Our goal was a Debye temperature of 288.35 K, within 2.00 K, for Zn4TeSe3 (Amm2). The question was which share of Se replaced by S gave this, and we found out by calculation with PBEsol in VASP. We could only run calculations at 0, 33.3, 66.7 and 100 %, so we limited the search to these settings.

At 0 %, the first calculation gave 258.57 K.

We had started at one end of the range, and the result there was already too low. Because no setting lay further out on that side, the search could only continue in the other direction. The next run used 66.7 % and returned 288.15 K. The value lay within the tolerance, and the search was complete after two runs.